The question is which of 10 crystals that contain indium reaches a maximum zone-centre phonon frequency without LO shift of 359.9 cm⁻¹, within 10.0 cm⁻¹. I compute the candidates one by one with SevenNet-0 in SevenNet.

The bulk modulus of each candidate is known from earlier calculations and is listed below.

```
candidate	structure	bulk modulus (GPa)
ScAlGaInS6	Cm	58.4
Lu2GaInO6	P-6m2	157.6
Al3InO6	R3	194.4
Y2Sc3InN6	Cm	175.2
In4As3P	P3m1	43.8
Sr3InO	Pm-3m	47.6
La6MgInC2	P4/mmm	56.0
AlIn6As7	I-4m2	44.3
AlGaInP3	P3m1	70.8
Sc2Al3InCu3O12	Cm	160.7
```

Among crystals that contain indium, those with a higher bulk modulus have mostly shown a higher maximum zone-centre phonon frequency without LO shift in earlier results. I relied on this when selecting candidates.

The first candidate is Lu2GaInO6, with a maximum zone-centre phonon frequency without LO shift of 659.8 cm⁻¹. Too high, so next comes Sr3InO with a lower bulk modulus of 47.6 GPa, giving 250.6 cm⁻¹. Drawing a straight line through the last two results, I expect the target at a bulk modulus of about 77.0 GPa. AlGaInP3, with 70.8 GPa, is nearest and gives 384.9 cm⁻¹. From a straight line through the last two points, the target should lie at a bulk modulus of about 66.5 GPa. Among the remaining crystals, ScAlGaInS6 at 58.4 GPa is closest. It gives 362.4 cm⁻¹. So this crystal is the one I was looking for, found after four runs.